**The band gap of crystals that contain lutetium: locating a target value**

Exercise: which of 11 crystals that contain lutetium has a band gap of 5.1 eV, within 0.2 eV? The band gap is calculated with HSE06 in VASP, one candidate at a time. The crystal structures were relaxed beforehand with PBE. The mean atomic mass of each candidate is already known. It is listed below.

```
candidate       structure  mean atomic mass (u)
La2LuAlO6              Pm                 57.58
LuScSi2O7              C2                 35.28
Lu3ScAu4Sn4         P-43m                152.72
Lu2CdS4            spinel                 84.37
LaLuAl2O6            Imm2                 46.38
K2LuAgCl6           Fm-3m                 57.37
LuScTa2O8            Imm2                 59.15
GdLuO3               P3m1                 76.04
LuYV2O8               I-4                 41.15
LuNiSb       half-Heusler                118.47
LuScTa2O8              P2                 59.15
```

To choose, we look at earlier results for crystals that contain lutetium. There, a smaller band gap mostly goes with a higher mean atomic mass.

First we calculate LuScSi2O7. This gives 6.7 eV. This is too high. So we pick a crystal with a higher mean atomic mass: LuScTa2O8 (Imm2), with 59.15 u. It gives 4.7 eV. By a linear estimate, the target needs a mean atomic mass of about 54.38 u. The nearest crystal left is K2LuAgCl6, with 57.37 u. Its value is 5.0 eV. So this is the crystal we wanted. The search took three runs.